### Locating a wanted formation energy among crystals of space group Cm

For 11 crystals of space group Cm I look for a formation energy of -0.566 eV/atom, allowing 0.060 eV/atom. The formation energy is calculated in VASP 6.6.1 with PBEsol, one candidate after another. I list the mean nearest-neighbour distance of each candidate as found in earlier calculations.

<table>
<tr><th>candidate</th><th>mean nearest-neighbour distance (Å)</th></tr>
<tr><td>YScIn4N6</td><td>2.1340</td></tr>
<tr><td>Nb2B2S7O</td><td>1.9025</td></tr>
<tr><td>In2GeSnO7</td><td>1.8920</td></tr>
<tr><td>Mg6ZnCdO8</td><td>1.9823</td></tr>
<tr><td>Sc2AlN3</td><td>2.0134</td></tr>
<tr><td>Pt3TeSe4S</td><td>2.4897</td></tr>
<tr><td>GaInSbAs</td><td>2.5783</td></tr>
<tr><td>V3MnAl2B4</td><td>2.0286</td></tr>
<tr><td>Fe3CoNi3</td><td>2.4442</td></tr>
<tr><td>Ga6AsP5</td><td>2.3596</td></tr>
<tr><td>CdCo3O4</td><td>1.9466</td></tr>
</table>

Among crystals of space group Cm, a larger mean nearest-neighbour distance has mostly gone with a higher formation energy in earlier results. I let this guide which candidate to try.

1. For In2GeSnO7, the first candidate, the result is -1.654 eV/atom.
2. Too low. I therefore pick Ga6AsP5, whose mean nearest-neighbour distance is larger at 2.3596 Å, and obtain -0.386 eV/atom.
3. That is too high, so I turn to a crystal with a smaller mean nearest-neighbour distance: YScIn4N6, whose mean nearest-neighbour distance is 2.1340 Å. It gives -0.576 eV/atom.

With this result the crystal matches the target, and I stop.